# Matching a wanted electronic permittivity within crystals of three elements

Among 8 crystals of three elements, we look for one with an electronic permittivity of 6.97, within 0.10. Each candidate is calculated in turn with r2SCAN in the unnamed code.

The candidates and their minimum direct gaps, as found in earlier calculations, are these:

| candidate | minimum direct gap (eV) |
|---|---|
| BaWO4 (I4_1/a) | 5.288 |
| GaAl3N4 (Pm) | 4.146 |
| ZrHfO4 (I-4m2) | 4.851 |
| Si5SnC6 (P3m1) | 2.781 |
| ZnBeS2 (R3m) | 3.864 |
| YCuO2 (R-3m) | 2.951 |
| Si4SnC5 (I-4m2) | 1.565 |
| In2CdTe4 (I-4) | 1.353 |

Within crystals of three elements, earlier results link a larger minimum direct gap to a lower electronic permittivity in most cases. This points the search to the next candidate.

The calculation for In2CdTe4, the first candidate, gives 8.20.

This is too high, so a crystal with a larger minimum direct gap is next: YCuO2, with 2.951 eV. It gives 4.63.

A straight line through the last two results puts the target at a minimum direct gap of about 1.904 eV. Of the remaining candidates, Si4SnC5 comes nearest, with 1.565 eV, and it gives 7.05.

The search stops here, since this crystal meets the requirement. It took three runs.